Among 10 crystals that contain aluminium, we seek one whose Young's modulus is 266.36 GPa, to within 7.00 GPa. Each candidate is calculated in turn with PET-MAD-S 1.6, using UPET. The mean nearest-neighbour distance of each candidate is known from earlier calculations and is listed in the following table.

| candidate | structure | mean nearest-neighbour distance (Å) |
|---|---|---|
| GaAlP2 | P-4m2 | 2.365 |
| Al6Cu3Pt | Pm | 2.463 |
| YAlIn2 | P4/mmm | 3.153 |
| NbAl10W | P321 | 2.758 |
| Sc2AlN3 | Immm | 2.114 |
| Al2InBSb4 | R3m | 2.545 |
| MgAl2AgAu2 | P-3m1 | 2.703 |
| TiAlMo2C2 | P6_3/mmc | 2.239 |
| AlGa5As4P2 | Pmm2 | 2.415 |
| Al3Ga2InP6 | P31m | 2.380 |

Since earlier results for crystals that contain aluminium show that a larger mean nearest-neighbour distance mostly accompanies a lower Young's modulus, we let the mean nearest-neighbour distance guide the choice.

Starting with Sc2AlN3, we obtain 399.58 GPa. Since the value is too high, the next candidate should have a larger mean nearest-neighbour distance. We choose Al6Cu3Pt (2.463 Å), which gives 184.06 GPa. The last two results suggest, on a straight line, a mean nearest-neighbour distance of about 2.330 Å. We therefore calculate GaAlP2, whose mean nearest-neighbour distance of 2.365 Å is the closest remaining, and obtain 120.32 GPa. The result for GaAlP2 has moved away from the target, contrary to the rule of thumb. Evidently the mean nearest-neighbour distance is not all that determines the outcome. The search continues. Since the value is too low, the next candidate should have a smaller mean nearest-neighbour distance. We choose TiAlMo2C2 (2.239 Å), which gives 268.89 GPa. The result matches the target of 266.36 GPa within the tolerance, so this is the crystal we were looking for.